**Finding the biaxial strain in the (001) plane that gives AlCu2BS4 (I-4) a wanted minimum direct gap**

Question: at what biaxial strain in the (001) plane is the minimum direct gap of AlCu2BS4 (I-4) equal to 3.55 eV, within 0.01 eV? Method: HISS calculations with the unnamed plane-wave code. Only the settings -0.8, 0, +0.8 and +1.6 % are available for runs.

The first run, at 0 %, gives 3.49 eV. The result lies below the target. A second run at +0.8 % shows which way to go: it gives 3.45 eV. A straight line through the last two runs reaches the target at about −1.20 %. The nearest available setting is −0.8 %, which gives 3.54 eV. That is close enough to 3.55 eV, so we stop.